At which thickness of a film with (110) faces does the electron affinity of CdS (zinc blende) come to 3.92 eV, within 0.04 eV? The question is addressed by calculations with PBE, carried out in VASP. Calculations are available only at 4.1, 8.3, 12.4 and 16.5 Å, so the question can be answered only for these settings.

The search begins at 8.3 Å, where the result is 4.35 eV. Because the value exceeds the target and one run gives no direction, the next calculation is made at 12.4 Å, with the result 4.52 eV.

Because the last change led away from the target, the next setting, 4.1 Å, lies on the other side. It gives 3.91 eV. With this value inside the tolerance, no further runs are needed.